I searched 12 manganese-doped crystals that contain silicon for a change in volume per atom of -0.93 %, with a tolerance of 0.07 %, calculating one candidate at a time with PBE in the unnamed code. Earlier calculations give the distance to the site's neighbours of each candidate, listed in the table below.

```
candidate   crystal structure                                                             defect  mean distance to neighbours (Å)
Ru2SiGe                  P2_1                                         Mn-doped, cell of 32 atoms                            2.730
TiSi                     Cmmm                                         Mn-doped, cell of 32 atoms                            2.700
GaCuSiO4                   Cc                                         Mn-doped, cell of 42 atoms                            2.048
Ni5Pt3Si8                  Pm                                         Mn-doped, cell of 32 atoms                            2.545
Zr2HfTiSi4                 Pm                                         Mn-doped, cell of 32 atoms                            2.644
TiWSi2                  P-6m2                                         Mn-doped, cell of 36 atoms                            2.471
TiVSi4                   Amm2                                         Mn-doped, cell of 36 atoms                            2.575
TiSi2                    Fddd  Mn-doped, −3% biaxial strain in the (010) plane, cell of 36 atoms                            2.594
LiSiNO                 Pca2_1                                         Mn-doped, cell of 32 atoms                            2.111
CoNiSi3Ge                 R3m                                         Mn-doped, cell of 24 atoms                            2.363
Ti3NbSi8                   Cm                                         Mn-doped, cell of 24 atoms                            2.614
Pt3IrSi4                   Pm                                         Mn-doped, cell of 32 atoms                            2.603
```

Among manganese-doped crystals that contain silicon, a larger distance to the site's neighbours has mostly gone with a smaller change in volume per atom in earlier results. I relied on that when picking candidates.

I began with Mn-doped TiSi2. Its change in volume per atom comes out at -0.60 %. With the value too high, the next candidate is Mn-doped Zr2HfTiSi4, with a larger distance to the site's neighbours (2.644 Å). It yields -1.47 %. The straight line through the last two points hits the target around a distance to the site's neighbours of 2.613 Å. Mn-doped Ti3NbSi8 is closest among the rest, with 2.614 Å, and gives -1.01 %. The value is too low, so Mn-doped Pt3IrSi4 is tried next for its smaller distance to the site's neighbours of 2.603 Å. It gives -0.89 %. So this crystal is the answer, after four runs.